The question here is at which biaxial strain in the (110) plane the band gap of Cd2TeS (P-4m2) reaches 0.392 eV, within 0.004 eV. We answer it with PBE calculations in Quantum ESPRESSO. The calculations are restricted to the following settings: 0, +0.5, +1 and +1.5 %.

Starting at +1.5 %, we obtain 0.334 eV.

The starting setting was at one end of the range, and the value it produced is too low. This leaves only settings on one side to try. We therefore continue with +0.5 %, which yields 0.391 eV. The result is close enough to the target of 0.392 eV, and the search stops after two runs.